Goal: among 13 films with (110) faces, find one with an electron affinity of 3.760 eV, within 0.070 eV. Electron affinity is calculated one candidate at a time with PBEsol+D3 in GPAW. Geometry came from a prior PBEsol relaxation.

Earlier calculations supply band gap for all candidates, listed below.

```
candidate       crystal structure                    film  band gap (eV)
BP(110)               zinc blende                   6.4 Å           0.53
ZnS(110)              zinc blende                   5.7 Å           2.29
GaN(110)              zinc blende                   4.8 Å           1.33
InSb(110)                       –  9 Å, Sb at the surface           0.70
MgSe(110)             zinc blende                  12.6 Å           2.64
In2SbAs(110)                    –  9 Å, As at the surface           0.64
BPC2(110)                       –  11 Å, B at the surface           0.37
BAs(110)              zinc blende                   8.5 Å           0.45
GaSb(110)             zinc blende                  17.3 Å           0.41
ZnSnP2(110)                 I-42d                   4.0 Å           1.11
Na2ZnGeO4(110)             C222_1                  10.9 Å           2.68
Cu4SeO(110)                 P-43m                  13.2 Å           0.40
SiC(110)              zinc blende         6.2 Å, H-capped           2.43
```

The choice follows a trend seen before in films with (110) faces. A larger band gap there mostly means a smaller electron affinity.

1. Run 1, GaSb(110): 4.089 eV.
2. The result is above target, so InSb(110), with a larger band gap of 0.70 eV, is next. It gives 3.867 eV.
3. This is too high, so a crystal with a larger band gap comes next: ZnSnP2(110), whose band gap is 1.11 eV. It gives 4.290 eV.
4. ZnSnP2(110) goes the wrong way. Band gap alone does not decide the outcome. Result too high. Next candidate GaN(110), band gap 1.33 eV, larger than before. Result 4.297 eV.
5. Against expectation, GaN(110) lands further from the target. So band gap is not the only factor. Result too high. Next candidate ZnS(110), band gap 2.29 eV, larger than before. Result 3.713 eV.

This crystal is the one the search was looking for.